The task is to find, among 11 crystals with the half-Heusler structure that contain bismuth, a crystal whose minimum optical phonon frequency is 137 cm⁻¹ to within 3 cm⁻¹. The minimum optical phonon frequency is computed with PBEsol in VASP, one crystal after another. Previous calculations have already given the mean nearest-neighbour distance of all candidates, summarised below.

| candidate | mean nearest-neighbour distance (Å) |
|---|---|
| NbFeBi | 2.60 |
| ZrCoBi | 2.66 |
| YNiBi | 2.77 |
| InAuBi | 2.94 |
| YPdBi | 2.87 |
| LuPtBi | 2.84 |
| ScNiBi | 2.67 |
| LuNiBi | 2.73 |
| TiCoBi | 2.58 |
| MgAgBi | 2.87 |
| YPtBi | 2.88 |

What we know from crystals with the half-Heusler structure that contain bismuth is that a larger mean nearest-neighbour distance tends to come with a lower minimum optical phonon frequency. The choice of candidates follows from this.

We start with InAuBi and obtain 86 cm⁻¹. With the value too low, the next choice is YNiBi, which has a smaller mean nearest-neighbour distance of 2.77 Å and gives 152 cm⁻¹. Fitting a straight line to the last two results points to a mean nearest-neighbour distance of about 2.81 Å. The nearest candidate left is LuPtBi with 2.84 Å, and we find 121 cm⁻¹. At this point the search has to stop. We were aiming for 137 cm⁻¹, and the rule we followed, together with what the calculations gave, narrows the mean nearest-neighbour distance to between 2.77 Å and 2.84 Å. No untried candidate sits in that interval. Of all three runs, the one for YNiBi came nearest, at 152 cm⁻¹.